**Selection from crystals of space group I4_1/amd on the basis of volume per atom**

Which of 13 crystals of space group I4_1/amd has a volume per atom of 20.67 Å³, within 0.50 Å³? Candidates are calculated one by one, using PBE in VASP. Each candidate's mean atomic mass is known in advance, as shown here.

```
candidate  mean atomic mass (u)
LaMnGe2                    84.8
LiErO2                     51.5
ScCd2                      89.9
HoNi9Si2                   62.4
NaCeO2                     48.8
Mn3O4                      32.7
W2P                       132.9
CuPt                      129.3
LaMn9Si2                   57.5
Pr3CrCu2                  100.3
NaBiO2                     66.0
In2CdGe2                   97.5
LiAg                       57.4
```

For crystals of space group I4_1/amd, previous results indicate that the volume per atom is mostly larger where the mean atomic mass is higher. The choice of the next candidate follows this trend. Mn3O4 was calculated first and gives 11.65 Å³. Next comes ScCd2, chosen for its higher mean atomic mass of 89.9 u because the last result was too low, and it yields 22.06 Å³. The last two results, joined by a straight line, point to a mean atomic mass of about 82.3 u. LaMnGe2, with 84.8 u, is the closest remaining candidate and gives 21.01 Å³. This crystal meets the requirement, and no further candidates need checking.